Target minimum direct gap: 0.850 eV, within 0.050 eV. Candidates: 9 crystals of three elements. Calculated one by one, TPSS, VASP 6.6.1. Geometry came from an earlier relaxation with r2SCAN+D3(BJ), not with the method used here.

Each candidate's mean atomic mass is already available. Here it is.

| candidate | structure | mean atomic mass (u) |
|---|---|---|
| Sn4Se7S | Pm | 88 |
| PHF2 | P2_12_12_1 | 17 |
| Sn2SeS3 | C2/m | 69 |
| PtSnS4 | P3m1 | 74 |
| MoSeS | R3m | 69 |
| Zr4Se7S | Pm | 79 |
| GaB3N4 | C2/m | 20 |
| MgSn5O6 | Pm | 59 |
| Sn2Se3S | Cm | 84 |

Earlier results on crystals of three elements: as the mean atomic mass rises, the minimum direct gap mostly falls. A higher mean atomic mass usually means a smaller minimum direct gap. This guides which candidate to try.

Sn2Se3S first. Result: 1.033 eV.

Over target, so higher mean atomic mass next. Candidate Sn4Se7S, mean atomic mass 88 u. Result: 0.832 eV.

The crystal we looked for is found. The search ends.